Which of 9 crystals that contain calcium has a maximum zone-centre phonon frequency without LO shift of 162 cm⁻¹, to within 20 cm⁻¹? We calculate the maximum zone-centre phonon frequency without LO shift one candidate at a time with SevenNet-l3i5+D3(BJ) in SevenNet 0.13.0.

Here are the volumes per atom of the candidates, from calculations done before.

| candidate | structure | volume per atom (Å³) |
|---|---|---|
| SrCaZr2O6 | P4/mmm | 14.4 |
| CaIn2Te4 | I-4 | 34.3 |
| CaSnO2 | P4mm | 17.6 |
| CaMg4O5 | Immm | 10.3 |
| BaCaZrTiO6 | F-43m | 13.4 |
| Ba7CaSn8O24 | Pm-3m | 14.3 |
| Ca2Al2Se5 | P-3m1 | 25.5 |
| Cs2CaH2Cl2 | P4/mmm | 32.2 |
| CaZrAl2O6 | R32 | 9.8 |

The choice is guided by a trend seen in earlier results for crystals that contain calcium: a larger volume per atom mostly means a lower maximum zone-centre phonon frequency without LO shift.

Our first choice is SrCaZr2O6, with a result of 838 cm⁻¹.

Since the value is too high, we move to CaIn2Te4, which has a larger volume per atom (34.3 Å³). The result is 174 cm⁻¹.

This crystal is the one we were looking for.